### Which of the crystals that contain oxygen reaches the wanted maximum zone-centre phonon frequency without LO shift

This workflow searches 14 crystals that contain oxygen for one whose maximum zone-centre phonon frequency without LO shift equals 1299.1 cm⁻¹ to within 20.0 cm⁻¹, calculating candidates one after another with PBEsol in Quantum ESPRESSO.

Each candidate's mean nearest-neighbour distance has been calculated before, and the table below summarizes these results.

```
candidate,structure,mean nearest-neighbour distance (Å)
Sc2Ti2O7,C2/m,1.87
HfGeO4,P-42_1m,1.93
ScBO3,R-3c,1.53
BaLi2MgP2O8,P-3m1,1.71
TaInO4,P2/c,1.97
LiBe2BO3F2,R32,1.57
NbRuO4,Cmmm,2.00
HfTiPb2O6,P4mm,2.04
RbLiO,P4/nmm,2.28
Li3BiO4,I-42m,1.97
AlInCdO4,R3m,2.00
KTcO4,I4_1/a,1.90
MgAl2O4,spinel,1.93
ZrTiO4,I4_1/amd,1.85
```

For crystals that contain oxygen, a larger mean nearest-neighbour distance has mostly been found together with a lower maximum zone-centre phonon frequency without LO shift in earlier results. The search uses this to decide which candidate to calculate next.

1. Starting the search, HfTiPb2O6 is calculated first and gives 775.7 cm⁻¹.
2. With the last result too low, LiBe2BO3F2 is chosen next for its smaller mean nearest-neighbour distance of 1.57 Å. Its calculation gives 1304.0 cm⁻¹.

The result matches the target of 1299.1 cm⁻¹ within the tolerance, so the search stops with this crystal.